This section searches 9 films with (100) faces for one with an electron affinity of 4.5 eV within 0.1 eV. Each candidate's electron affinity is calculated in turn with HSE06@PBE, using GPAW. Structural relaxation was carried out separately, with PBEsol, before the present calculations were run.

The band gap of each candidate is known from earlier calculations and is listed below.

```
candidate        crystal structure    film  band gap (eV)
MgGeO3(100)                   Pnma  10.3 Å          3.752
Na2CdSnTe4(100)              I-42m  12.3 Å          1.382
AlGa2SbAs2(100)             Pmn2_1   4.1 Å          2.183
MgCdSe2(100)                Pmn2_1   8.5 Å          2.872
HfSiO4(100)                 P4/nbm   7.5 Å          5.962
AlInAg2Se4(100)                I-4   9.0 Å          1.481
RbC2N3(100)                   Pbcm   8.6 Å          5.661
Zn2CdSeS2(100)                Imm2   5.9 Å          2.916
RbAuO2(100)                   Cmcm   4.7 Å          3.423
```

In earlier work on films with (100) faces, those with a larger band gap were mostly found to have a smaller electron affinity. Candidates are picked with this in mind.

A first calculation, for MgCdSe2(100), returns 3.7 eV. The value falls short of the target, so the next candidate should have a smaller band gap. AlGa2SbAs2(100), at 2.183 eV, gives 3.4 eV. The rule of thumb fails for AlGa2SbAs2(100), whose result lies further from the target, so the band gap cannot be all that matters. The search continues from here. With the value below the target, a candidate with a smaller band gap is needed, and Na2CdSnTe4(100) (1.382 eV) gives 4.5 eV. This crystal is therefore the one being looked for.